A crystal with a set band gap, sought among crystals that contain tin

Sought: which of 9 crystals that contain tin has a band gap of 0.8 eV, within 0.1 eV. The band gap is calculated with r2SCAN0 in the unnamed plane-wave code, one candidate at a time.

Values of mean nearest-neighbour distance from earlier calculations are given for each candidate in the table below.

| candidate | structure | mean nearest-neighbour distance (Å) |
|---|---|---|
| ZnCuAgSnS4 | I-4 | 2.36 |
| HfSnO4 | I4_1md | 2.05 |
| SnO2 | rutile | 2.04 |
| GeSn4Te5 | R-3m | 3.12 |
| ZnCu2SnSe3S | Cm | 2.37 |
| TiSnO4 | I4_1md | 1.96 |
| ZnAu2SnSe3S | Cm | 2.43 |
| Cs2Sn2O3 | R-3m | 2.37 |
| ZnAg2SnSe3S | Cm | 2.45 |

Earlier results for crystals that contain tin show that those with a larger mean nearest-neighbour distance mostly have a smaller band gap. This was used to guide the choice.

1. The search starts with ZnCuAgSnS4, for which a band gap of 2.2 eV is obtained.
2. Since the last value exceeds the target, a candidate with a larger mean nearest-neighbour distance is chosen. ZnAg2SnSe3S (2.45 Å) gives 1.8 eV.
3. Too high. Next comes GeSn4Te5, whose mean nearest-neighbour distance is larger (3.12 Å). Result: 0.8 eV.

With this, a crystal matching the target of 0.8 eV is identified. The search ends here.